We look for a crystal with a transverse speed of sound of 3.4 km/s, within 0.1 km/s, among 11 crystals of two elements. Each candidate is calculated separately with r2SCAN+rVV10, using VASP 6.6.1.

The table below gives the volume per atom of each candidate, taken from earlier calculations.

```
candidate           volume per atom (Å³)
CdSe (wurtzite)                    28.61
HgPd3 (Cu3Au type)                 16.02
CdTe (wurtzite)                    34.75
HfRh3 (Cu3Au type)                 14.89
WN (WC type)                       10.13
AlCo (CsCl type)                   11.16
MnPt3 (Cu3Au type)                 14.85
WS2 (Pa-3)                         17.00
Ru3W (Cu3Au type)                  14.06
TlI (CsCl type)                    36.93
Al3Ir (Pmm2)                       14.25
```

Earlier results for crystals of two elements show that those with a larger volume per atom mostly have a lower transverse speed of sound. This trend guides the choice of the next candidate.

Starting with HgPd3, we obtain 1.6 km/s.

Since the last result is too low, WN is chosen next for its smaller volume per atom of 10.13 Å³. The calculation gives 3.4 km/s.

This crystal meets the requirement, and the search is complete after two runs.